**Which pressure gives the wanted mean nearest-neighbour distance for SnPbSeS (P-6m2)**

The mean nearest-neighbour distance of SnPbSeS (P-6m2) should come to 2.6994 Å, within 0.0010 Å. The question is which pressure achieves this. Runs with rev-vdW-DF2 in Quantum ESPRESSO are used to find out. Settings are fixed in advance. They are 0, 0.5, 1 and 2 GPa, and runs are possible at these only.

The search starts at 0 GPa. The result is 2.7140 Å. So far the result is too high. Since pressure usually brings the atoms closer together, the search moves to 1 GPa. That run gives 2.6999 Å. The target is met. The search ends here, after two runs.